The minimum direct gap of WMoS4 (single layer) is to be brought to 1.77 eV, within 0.01 eV. The required strain along the line at right angles to a shortest lattice vector under uniaxial stress is found by runs with PBEsol, done in GPAW. Only the settings 0, +1, +2 and +3 % are available for runs.

The starting point is 0 %. There, 1.81 eV is found.

Too high a value was returned by the first run. That run had been made at an extreme setting. For this reason the remaining candidates all lie on one side, and +2 % is taken next. The result is 1.72 eV.

A straight line through the last two runs reaches the target at about +0.9 %. The nearest available setting is +1 %. It gives 1.77 eV.

This is within the tolerance, and the search ends.